**Setting the strain normal to the plane of Li3Sb (Fm-3m) through the choice of biaxial strain in the (001) plane**

The aim is the biaxial strain in the (001) plane that brings the strain normal to the plane of Li3Sb (Fm-3m) to 1.0 %, within 0.2 %. Calculations with MS2 in GPAW answer this. Calculations are available only at -1.6, -0.8, +0.8 and +1.6 %.

The first run, at -1.6 %, gives 1.9 %. The value so far is too high. Since a crystal that is stretched in a plane usually gets thinner across it, the next setting is +0.8 %, which gives -0.9 %. A linear estimate from the last two runs puts the target at about -0.83 %. The nearest setting available is -0.8 %, which gives 1.0 %. This meets the target within tolerance, which ends the search.